## Finding the pressure that gives Rh (fcc) a chosen volume per atom

At which pressure does the volume per atom of Rh (fcc) come to 12.85 Å³, within 0.03 Å³? We determine this with LDA in VASP 6.6.1. Only the settings 0, 5, 10 and 15 GPa are open to calculation.

The search begins at 0 GPa, where the result is 13.24 Å³.

The value so far is too high. Since pressure lowers the volume per atom, the next run moves to 10 GPa, which gives 12.86 Å³.

The result meets the target within the tolerance, and the search stops after two runs.